Biaxial strain in the (001) plane needed to reach a target volume per atom in Ge2CO2 (I-4m2)

Using r2SCAN+D3(BJ) in GPAW, we determine at which biaxial strain in the (001) plane the volume per atom of Ge2CO2 (I-4m2) comes to 11.780 Å³, within 0.004 Å³. The data set covers the settings -0.5, 0, +0.5 and +1 % and no others.

A first calculation at -0.5 % yields 11.721 Å³.

The value so far is too low. Since stretching a crystal usually gives it more volume, the next setting to try is +0.5 %, which gives 11.783 Å³.

This meets the target within the tolerance, and the search stops after two runs.

For reference, interpolating between the runs gives about +0.452 % as the setting for exactly 11.780 Å³.